# Reaching a chosen strain normal to the plane in MoN (P6_3/mmc) by adjusting biaxial strain in the (0001) plane

Calculations with PBE in Quantum ESPRESSO 7.5 are used to determine the biaxial strain in the (0001) plane at which the strain normal to the plane of MoN (P6_3/mmc) comes to -1.6 %, within a tolerance of 0.2 %. The calculations, however, can only be carried out at -3, -1.5, +1.5 and +3 %, and at no other settings.

Starting at +1.5 %, we obtain -0.8 %.

The result up to this point is too high. It is known that a crystal that is stretched in a plane usually gets thinner across it, so the setting has to be shifted accordingly, and with +3 % the calculation gives -1.6 %. Since this is within the tolerance, no further runs are needed, and the search ends after two runs.